The aim is to find the biaxial strain in the (0001) plane that brings the volume per atom of NaNbS2 (P6_3/mmc) to 17.67 Å³ with a tolerance of 0.03 Å³. Calculations are carried out at the PET-MAD-S 1.6 level in UPET. The settings considered here are limited to -2.25, -1.5, -0.75 and 0 %.

The first calculation, at 0 %, gives 17.86 Å³. The result to date is too high. It is established that stretching a crystal usually gives it more volume, so the search continues with −1.5 %, for which a value of 17.47 Å³ is obtained. A linear estimate from the two latest runs gives approximately −0.73 %. Running at the nearest available setting, −0.75 %, yields 17.67 Å³. This value meets the target within the tolerance, and no further calculations are required.